Finding the strain along [111] under uniaxial stress at which K2S (antifluorite) reaches a wanted mean nearest-neighbour distance

At which strain along [111] under uniaxial stress does the mean nearest-neighbour distance of K2S (antifluorite) reach 3.2263 Å, within 0.0004 Å? We answer this with PET-OMat-S calculations in UPET. Runs can be performed at 0, +1, +2 and +3 %, but not at any intermediate setting.

The first calculation, at +2 %, yields 3.2285 Å.

That is above the target. A second run, at 0 %, gives 3.2345 Å and shows the direction.

Fitting a straight line to the last two runs gives about +2.7 %. Running at +3 %, the nearest setting, yields 3.2262 Å.

That result meets the target of 3.2263 Å within the tolerance, and we stop after three runs.